Selection by effective electron mass within a set of crystals of three elements

The question is which of 9 crystals of three elements has an effective electron mass of 2.13 mₑ, within 0.03 mₑ. The effective electron mass is calculated one candidate at a time with PBE+D4 in CP2K. Earlier calculations give the band gap for every candidate. The following table lists them.

| candidate | band gap (eV) |
|---|---|
| K2BrCl (P4/mmm) | 4.682 |
| NaLiC2 (Imm2) | 3.689 |
| GaBP2 (R3m) | 0.384 |
| Al2SeS (R3m) | 1.119 |
| Cd4Se3S (P-43m) | 0.639 |
| Li4SeS (R-3m) | 3.314 |
| Cs3RbH4 (Pm-3m) | 1.804 |
| Li2CO3 (C2/c) | 5.004 |
| BaMgSe2 (R-3m) | 1.704 |

Among crystals of three elements, a larger band gap mostly goes with a larger effective electron mass. The search uses this rule to choose the next candidate.

1. Candidate one is Al2SeS. Its calculated effective electron mass is 0.47 mₑ.
2. This is too low. A crystal with a larger band gap is next: Li2CO3, with 5.004 eV. It gives 2.12 mₑ.

This crystal meets the requirement. The search ends after two runs.